## Finding a target surface energy among films that contain gold

Target: a surface energy of 0.28 J/m², tolerance 0.04 J/m², among 8 films that contain gold. The calculations use PBE in Quantum ESPRESSO 7.5 and treat one candidate at a time. From earlier calculations, the candidates have the following mean nearest-neighbour distances:

```
candidate,crystal structure,film,mean nearest-neighbour distance (Å)
Mg3Au(0001),P6_3/mmc,12.9 Å,2.77
Au2Pd(001),Cmcm,6.2 Å,2.85
AgAu2Pd(11-20),P-6m2,7.2 Å,2.78
CsAu(110),CsCl type,9.3 Å,3.74
Ni2AuIr(110),Pmmm,6.5 Å,2.56
RbAu(110),CsCl type,8.9 Å,3.59
CuAuSn(001),I4/mmm,19.4 Å,2.74
In2Au(111),antifluorite,11.6 Å,2.89
```

The choice follows a trend seen in earlier results for films that contain gold. Those with a larger mean nearest-neighbour distance mostly have a lower surface energy.

The candidate AgAu2Pd(11-20) goes first and gives 1.07 J/m². The value is too high. Next comes RbAu(110), with a larger mean nearest-neighbour distance of 3.59 Å, and it gives 0.15 J/m². Since the value is too low, we choose In2Au(111), whose mean nearest-neighbour distance is smaller at 2.89 Å. Its result is 0.50 J/m². The search ends without a match. The results so far and the search rule place the wanted crystal at a mean nearest-neighbour distance between 2.89 Å and 3.59 Å, but no untried candidate falls in that range. The closest result is that of RbAu(110), at 0.15 J/m².